I search for the biaxial strain in the (001) plane that gives Pt6Si2Ge (Fmmm) a mean nearest-neighbour distance of 2.489 Å, within 0.002 Å. The runs use PBEsol in SIESTA. I can run the calculations at -0.8, 0, +0.8 and +1.6 % and at no other settings.

I start at 0 % and get 2.478 Å. The value so far is too low. Since stretching a crystal usually moves its atoms apart, I move to +0.8 %, which gives 2.488 Å. That result is close enough to 2.489 Å, and the search ends after two runs.